Searching crystals that contain aluminium for a target maximum zone-centre phonon frequency without LO shift

There are 11 crystals that contain aluminium to choose from. We want one with a maximum zone-centre phonon frequency without LO shift of 724 cm⁻¹, give or take 20 cm⁻¹. Each candidate is calculated in turn with r2SCAN in the unnamed code. Earlier calculations supply one number per candidate: its volume per atom. The table gives these numbers.

| candidate | structure | volume per atom (Å³) |
|---|---|---|
| AlCu2W | P4/mmm | 13.1 |
| ThAl2C | R-3m | 19.6 |
| AlIn5As3P3 | P3m1 | 26.1 |
| Na2AlGaS4 | I-4 | 22.6 |
| AlInSbP | P3m1 | 27.3 |
| YAlO3 | Pnma | 10.2 |
| Al2CuRu | P4/mmm | 13.1 |
| AlAgTe2 | P3m1 | 27.0 |
| AlGa5SbP5 | P3m1 | 21.6 |
| Al4PN3 | P-43m | 12.6 |
| HfAl2W3C2 | P3m1 | 13.9 |

The choice follows a trend seen in earlier results for crystals that contain aluminium. In these crystals, the maximum zone-centre phonon frequency without LO shift mostly falls as the volume per atom rises. A larger volume per atom usually means a lower maximum zone-centre phonon frequency without LO shift.

Al2CuRu comes first. It gives 421 cm⁻¹. That is too low. So the next crystal should have a smaller volume per atom. We pick YAlO3, with 10.2 Å³. It gives 737 cm⁻¹. This crystal is the one that was sought, and the search stops.